For GeBi2Te2S2 (single layer), the strain along the line at right angles to a shortest lattice vector under uniaxial stress is sought at which the maximum zone-centre phonon frequency without LO shift equals 214.1 cm⁻¹ within 0.5 cm⁻¹. All runs use PET-OMat-S in UPET. Runs exist for 0, +0.8, +1.6 and +3.2 % only.

At 0 %, the starting point, the result is 224.7 cm⁻¹.

Too high a value at the very first setting, which lies at one end of the range, leaves settings on one side only. Of these, +1.6 % is tried next and gives 219.2 cm⁻¹.

Drawing a straight line through the two latest results puts the target near +3.08 %. At +3.2 %, the nearest setting, the result is 213.8 cm⁻¹.

With that, the result lies within the tolerance, and the search stops after three runs.